Screening crystals of space group Cmc2_1 that contain oxygen for a set value of band gap

Which of 9 crystals of space group Cmc2_1 that contain oxygen has a band gap of 2.424 eV, within 0.200 eV? We calculate the band gap for one candidate at a time, with PBEsol in GPAW.

For each candidate, the mean nearest-neighbour distance from earlier calculations is listed below.

| candidate | mean nearest-neighbour distance (Å) |
|---|---|
| TaVO4 | 1.9402 |
| Mg3Ti2O7 | 1.9382 |
| GeSb2O5 | 1.8919 |
| Mg3Hf2O7 | 2.0244 |
| MgGeO2 | 1.9439 |
| NbAlO4 | 1.8294 |
| ZrSiO4 | 1.6866 |
| Zn2CdO3 | 2.0036 |
| B2O3 | 1.4285 |

Earlier results show that for crystals of space group Cmc2_1 that contain oxygen the mean nearest-neighbour distance and the band gap mostly move in opposite directions: a larger mean nearest-neighbour distance, a smaller band gap. The choice follows this rule. The first candidate is Zn2CdO3, with a band gap of 0.205 eV. Below target. The next candidate, NbAlO4, has a smaller mean nearest-neighbour distance of 1.8294 Å and gives 3.124 eV. A linear estimate from the last two results places the target near a mean nearest-neighbour distance of 1.8712 Å. The closest remaining candidate is GeSb2O5, at 1.8919 Å, which gives 2.192 eV. The search has ended without a match. The results so far and the search rule put the wanted mean nearest-neighbour distance between 1.8294 Å and 1.8919 Å, but no untried candidate falls in that range. The closest result came from GeSb2O5, with 2.192 eV.